**Band gap among crystals that contain strontium**

The search looked for a band gap of 0.863 eV, within 0.100 eV, among 13 crystals that contain strontium. Each candidate was calculated in turn in GPAW at the PBE level.

Values of formation energy from earlier calculations were available for all candidates and are given below.

| candidate | structure | formation energy (eV/atom) |
|---|---|---|
| BaSrTi2O6 | Cm | -3.093 |
| SrICl | half-Heusler | -2.100 |
| Sr2ZrHfO6 | Pmm2 | -3.277 |
| SrLi4Se2Br2 | P4/mmm | -1.490 |
| SrPd2As2 | I4/mmm | -0.754 |
| Sr2HfTiO6 | P4mm | -3.187 |
| Sr4Pb3 | I-43d | -0.424 |
| SrSc2ZrO6 | R32 | -3.221 |
| SrBeS4 | P2_1/c | -0.767 |
| BaSrHfRuO6 | F-43m | -2.530 |
| BaSrHf2O6 | P4/mmm | -3.299 |
| Sr5SbP2O12 | P2/m | -2.272 |
| SrTiCuO4 | I4mm | -1.989 |

The choice of candidates followed earlier results for crystals that contain strontium, in which a higher formation energy mostly came with a smaller band gap.

1. The calculation for SrLi4Se2Br2, the starting candidate, gave 2.733 eV.
2. The result was too high, so a crystal with a higher formation energy was taken next: Sr4Pb3, whose formation energy is -0.424 eV/atom. It gave 0.000 eV.
3. A straight line through the last two results put the target at a formation energy of about -0.761 eV/atom. Of the remaining candidates, SrBeS4 came nearest, at -0.767 eV/atom, and it gave 0.858 eV.

With this result the crystal sought was found, and no further candidates were calculated.